## Screening crystals of four elements for a target density of states near the Fermi level

We search 8 crystals of four elements for a density of states near the Fermi level of 0.528 states/eV per atom, within 0.010 states/eV per atom. One candidate is calculated at a time, with HISS in the unnamed plane-wave code. Structure relaxation was done with r2SCAN prior to the calculations listed here. The mean atomic mass is already known for each candidate:

```
candidate    structure  mean atomic mass (u)
Ba2ScSnO6        Fm-3m                 53.43
Al5Co2NiIr2       P2/m                 69.59
Al4CoNiRu2      I4/mmm                 53.46
Hf2Ti2C3N         R-3m                 62.84
WMoSi2Ge2         Amm2                 80.20
Ba2ScHfO6        Fm-3m                 59.41
Ba2ScTiO6        Fm-3m                 46.35
Ba2ScZrO6        Fm-3m                 50.68
```

Earlier results for crystals of four elements show that those with a higher mean atomic mass mostly have a lower density of states near the Fermi level. This guides the choice.

The first candidate is Hf2Ti2C3N. Its density of states near the Fermi level comes out as 0.157 states/eV per atom.

Too low. We pick a candidate with a lower mean atomic mass, Ba2ScZrO6 (50.68 u). The result is 0.501 states/eV per atom.

A straight line through the last two results points to a mean atomic mass of about 49.73 u. So Ba2ScTiO6, with 46.35 u, is next. This gives 0.526 states/eV per atom.

The search is complete. This is the crystal it was looking for.